**Dependence of the volume per atom of Mo2Te3Se (Pmm2) on share of Mo replaced by W**

This section determines the share of Mo replaced by W required for Mo2Te3Se (Pmm2) to reach a volume per atom of 24.222 Å³ within 0.006 Å³. All runs were performed in VASP 6.6.1 at the rev-vdW-DF2 level. Runs can be carried out at 0, 25, 50, 75 and 100 % and at no other settings.

An initial calculation at 75 % resulted in 24.287 Å³. Being above the target, this value calls for a second run to show which way to go. At 50 %, 24.245 Å³ was obtained. A straight line through the last two runs reaches the target at about 36 %. The nearest available setting, 25 %, gave 24.225 Å³. The target of 24.222 Å³ is thereby met within the tolerance, and the search was stopped.

The sequence of runs is reproduced in the table that follows.

```
share replaced (%)	volume per atom (Å³)
75	24.287
50	24.245
25	24.225
```